In this exercise we ask at which strain along [010] under uniaxial stress the volume per atom of Zn4SiGe3N8 (P1) reaches 11.89 Å³, within 0.01 Å³. We answer it with PBE calculations in the unnamed plane-wave code. The available settings are limited to -2.4, -1.2, 0, +1.2 and +2.4 %.

Our first try is at 0 %, and it comes out at 12.04 Å³. With the result too high, we use a piece of physics: stretching a crystal usually gives it more volume. That puts the next setting at −2.4 %, and the calculation gives 11.89 Å³. This meets the target of 11.89 Å³ within the tolerance, which took two runs in all.